The aim is to find, among 11 crystals of space group P4/mmm that contain oxygen, a crystal with an elastic constant C11 of 309 GPa, to within 6 GPa. Each candidate is calculated in turn with SevenNet-0 in SevenNet 0.13.0.

For each candidate, the formation energy is already known from earlier calculations:

```
candidate   formation energy (eV/atom)
CaSnSO2                         −1.557
Ba2NbInO6                       −2.542
NaCaO2                          −1.871
CsLaGe2O6                       −1.960
BaNaNb2O6                       −2.631
LiAgO                           −0.936
NaInO                           −0.966
LiGe2BiO6                       −1.470
Sr2ScBiO6                       −2.380
NaPbO2                          −1.180
Sr3Hf2NbO9                      −3.183
```

For crystals of space group P4/mmm that contain oxygen, earlier results show formation energy and elastic constant C11 mostly moving in opposite directions: a higher formation energy usually means a lower elastic constant C11. I pick candidates accordingly.

The first candidate is NaInO, and its elastic constant C11 comes out as 60 GPa. That is too low, so I turn to a crystal with a lower formation energy: Sr3Hf2NbO9, at −3.183 eV/atom. It gives 313 GPa. This is the crystal I was looking for, so the search ends here.